Finding the right strain along [111] under uniaxial stress for a chosen minimum direct gap in CdS (zinc blende)

Calculations with rSCAN, run in Quantum ESPRESSO 7.5, are used here to find the strain along [111] under uniaxial stress that brings the minimum direct gap of CdS (zinc blende) to 1.333 eV within 0.006 eV. These values rest on structures that had already been relaxed with a different method, PBEsol. Not every setting is open to calculation. Runs can be carried out at 0, +1.2, +2.4 and +3.6 % only.

At 0 %, the starting point, the result is 1.408 eV.

With the first run at a limit of the range and its value too high, the remaining candidates all lie on one side. Trying +2.4 % next gives 1.333 eV. With that, the target of 1.333 eV is met within the tolerance after two runs.